We calculate the band gap of 14 crystals that contain indium one by one with LAK in VASP 6.6.1 until one reaches 1.756 eV within 0.100 eV. Before these calculations, the crystal structures are relaxed with LDA.

Each candidate comes with a known mean atomic mass, collected in the table below.

| candidate | mean atomic mass (u) |
|---|---|
| Ga4InN5 (R3m) | 46.4 |
| In4Sb3N (Amm2) | 104.8 |
| GaInSe3 (Cm) | 84.3 |
| AlGa2InAs4 (Cm) | 72.6 |
| Al2InSb2As (I-4m2) | 81.2 |
| GaInAs2 (R3m) | 83.6 |
| Y2AlGa2InN6 (P1) | 45.3 |
| AlGa2In3N6 (P31m) | 49.6 |
| In3Cu3Sb2 (Pmm2) | 97.3 |
| Sc4InN5 (R-3m) | 36.5 |
| InAuTe2 (P-6m2) | 141.7 |
| AlInAs2 (R3m) | 72.9 |
| Y3InN4 (R-3m) | 54.7 |
| VInPb2O6 (Amm2) | 67.6 |

Among crystals that contain indium, a higher mean atomic mass mostly goes with a smaller band gap, according to earlier results. The search uses this to pick the next candidate.

1. Our first calculation, for VInPb2O6, gives a band gap of 2.517 eV.
2. The result is too high. A higher mean atomic mass points to In3Cu3Sb2, with 97.3 u, and the calculation gives 0.000 eV.
3. The last two results, joined by a straight line, point to a mean atomic mass of about 76.6 u. Among the candidates left, AlInAs2 with 72.9 u is nearest, and its result is 1.687 eV.

This crystal is the one the search looks for, so it ends here.